The search here runs through 11 crystals that contain molybdenum, looking for a density of states near the Fermi level of 0.21 states/eV per atom within 0.03 states/eV per atom. Each candidate is calculated in turn with PBE, using VASP.

Previous calculations supply the mean nearest-neighbour distance for all of the candidates, collected here.

```
candidate  structure  mean nearest-neighbour distance (Å)
Mo2SiGe3        Amm2                               2.6621
TiMoCS         P-6m2                               2.2461
FeMoB8          C2/m                               1.8080
MnMo            R-3m                               2.6470
CrMoC2          R-3m                               2.1059
Mo3GeSnC3       P3m1                               2.0960
Al4Co2WMo       Pmm2                               2.5882
MoSeO2        P4/mmm                               2.0578
Sr2MoO4       I4/mmm                               2.1463
Ru4WMo3        P-6m2                               2.7391
VMoSi2Ge2       F222                               2.5345
```

Among crystals that contain molybdenum, a larger mean nearest-neighbour distance has mostly gone together with a higher density of states near the Fermi level in earlier results, and that pattern guides the search.

The first candidate is CrMoC2, and its density of states near the Fermi level comes out as 0.51 states/eV per atom. Since the value is above the target, FeMoB8 follows, its mean nearest-neighbour distance of 1.8080 Å being smaller. It returns 0.10 states/eV per atom. Below the target, then. Next in line is MoSeO2, chosen for its larger mean nearest-neighbour distance of 2.0578 Å, and it gives 0.18 states/eV per atom. This crystal fits, and the search ends here.